We look for the share of Pt replaced by Ni that brings the lattice parameter a of TiPtGe (half-Heusler) to 5.60 Å, allowing a deviation of 0.02 Å. Each run uses PBEsol in VASP. Runs are possible at 0, 25, 50, 75 and 100 % and at no other setting.

The first run, at 50 %, gives 5.76 Å. Since the result is too high and one point alone does not give a direction, a second run follows at 25 %. The result is 5.84 Å. A straight line through the last two runs reaches the target at about 100 %. The nearest available setting is 100 %, which gives 5.59 Å. The search is therefore complete after three runs, with the result within the tolerance.